Which of 10 point defects in crystals that contain germanium has a gap between filled and empty levels of 0.26 eV, within 0.05 eV? The gap between filled and empty levels is calculated with r2SCAN in the unnamed code, one candidate at a time. From previous calculations, the distances to the site's neighbours of the candidates are:

| candidate | crystal structure | defect | mean distance to neighbours (Å) |
|---|---|---|---|
| Si7Ge3 | Cm | P-doped, cell of 30 atoms | 2.3493 |
| CdGeP2 | I-42d | Zn-doped, cell of 32 atoms | 2.3541 |
| Al2SiGeO7 | Cm | Fe-doped, cell of 44 atoms | 1.7537 |
| GeO2 | P4_2/mnm | Sn-doped, cell of 48 atoms | 2.0123 |
| GeTe | R3m | C-doped, cell of 54 atoms | 2.3013 |
| SiGe5N8 | Pm | C-doped, cell of 28 atoms | 1.8945 |
| Ge3N4 | P6_3/m | 16.7% Ag | 2.0688 |
| NiRuSiGe | P2_1 | 25% Au | 2.7421 |
| SiGe7 | Pmn2_1 | Al-doped, cell of 32 atoms | 2.4473 |
| Si3GeO8 | Immm | Bi-doped, cell of 48 atoms | 2.0915 |

Among point defects in crystals that contain germanium, a larger distance to the site's neighbours has mostly gone with a smaller gap between filled and empty levels in earlier results. The search uses this to pick candidates.

1. We start with NiRuSiGe with 25% Au. Its gap between filled and empty levels comes out as 0.00 eV.
2. Below the target. Next is Al-doped SiGe7, with a distance to the site's neighbours of 2.4473 Å, which is smaller. The calculation gives 0.00 eV.
3. Since the value lies below the target, we take P-doped Si7Ge3, whose distance to the site's neighbours is smaller at 2.3493 Å. Its result is 0.00 eV.
4. The value falls short, so the next choice is C-doped GeTe, with a smaller distance to the site's neighbours of 2.3013 Å. It comes out at 0.47 eV.

Summary after four runs: the wanted crystal should have a distance to the site's neighbours somewhere between 2.3013 Å and 2.3493 Å, going by the results and the rule behind the search. The untried candidates all lie outside this range, so the search ends here. The closest value obtained was 0.47 eV, for C-doped GeTe.